**Setting the density of Co2Ni3Si10 (Immm) by adjusting the biaxial strain in the (001) plane**

Aim: find the biaxial strain in the (001) plane at which Co2Ni3Si10 (Immm) has a density of 4.941 g/cm³, within 0.010 g/cm³, using r2SCAN in VASP. Settings are limited to -1.2, 0, +1.2 and +2.4 %.

A first run at 0 % yields 5.022 g/cm³. The current result is too high. This points to +2.4 %, because stretching a crystal usually lowers its density, and the run at +2.4 % gives 4.870 g/cm³.

Drawing a straight line through the last two results puts the target near +1.3 %. The closest available setting is +1.2 %, which gives 4.945 g/cm³. That is close enough to the target of 4.941 g/cm³, and the search stops after three runs.